Here we search among 17 crystals of space group R3 for a volume per atom of 19.6 Å³. A result within 1.0 Å³ counts as a match. We calculate the candidates one after another with PBE+D3(BJ) in GPAW. The table below lists the mean atomic mass of each candidate, which is already known:

\begin{tabular}{lr}
\hline
candidate & mean atomic mass (u) \\
\hline
Pt3Se5S & 112.46 \\
Sn3SeS5 & 66.16 \\
TaBiH2S6 & 58.43 \\
Hf3TeSe5 & 117.55 \\
TaVH2S6 & 42.63 \\
ScGaCl6 & 40.92 \\
Cr2SiGeTe6 & 97.03 \\
Zr2TiSe3S3 & 62.60 \\
Li3SI & 35.96 \\
TiPbBr6 & 91.81 \\
BiSb3I12 & 131.07 \\
CrMoGe2Te6 & 105.88 \\
SnPbI6 & 135.91 \\
SnPbBr6 & 100.67 \\
TaNbH2S6 & 46.82 \\
ZnGeBr6 & 77.18 \\
AlGaIn2O6 & 42.23 \\
\hline
\end{tabular}

Earlier calculations on crystals of space group R3 show a trend that guides our choice: crystals of this kind with a higher mean atomic mass mostly have a larger volume per atom.

Our first choice is ScGaCl6, and the calculation gives 24.4 Å³. The result is above the target. Moving to a lower mean atomic mass leads to Li3SI, whose mean atomic mass is 35.96 u. The calculation gives 20.1 Å³. Because this result is within the tolerance, this crystal is the one we were looking for.